Aim: among 11 crystals of space group Pmm2 that contain selenium, find one with a Debye temperature of 178.3 K, within 3.0 K. Candidates are calculated one by one with PET-OMat-S in UPET 0.3.1.

Candidates and their mean nearest-neighbour distance from prior calculations:

| candidate | mean nearest-neighbour distance (Å) |
|---|---|
| CdHgSeS | 2.616 |
| Cd4TeSe2S | 2.656 |
| Cd2Hg2Te2SeS | 2.704 |
| Hg4SeS3 | 2.612 |
| ZnHgTeSe | 2.622 |
| Mg2Cd2Te3Se | 2.734 |
| MgCuSeS | 2.360 |
| ZnCdSeS | 2.465 |
| Cu3TeSe | 2.515 |
| CaCdSeS | 2.660 |
| CdHgTeSe | 2.757 |

The choice of candidate relies on earlier results for crystals of space group Pmm2 that contain selenium, in which a larger mean nearest-neighbour distance mostly came with a lower Debye temperature. First run on Cu3TeSe: 217.8 K. Since the value is above the target, CaCdSeS follows, with its larger mean nearest-neighbour distance of 2.660 Å. It gives 165.1 K. Straight-line estimate: mean nearest-neighbour distance 2.624 Å. Next: ZnHgTeSe, at 2.622 Å. Result 176.7 K. That matches the target within tolerance. The search ends with this crystal.